## Tuning the lattice parameter a of Si5Ge7 (Cm) through the pressure

The question was what pressure brings the lattice parameter a of Si5Ge7 (Cm) to 14.3888 Å, give or take 0.0080 Å. I searched for the answer with Tersoff in LAMMPS. Runs are possible only at 0, 1, 2 and 3 GPa.

My first run, at 0 GPa, gave 14.5495 Å. The value so far was too high. Since pressure usually shortens the lattice parameters, I knew which side to go to, and the next run at 2 GPa gave 14.4415 Å. A linear estimate from the two latest runs gives about 3.0 GPa. The nearest available setting is 3 GPa, and there the result was 14.3914 Å. That falls within the tolerance, so I did not need further runs. It took three runs in all.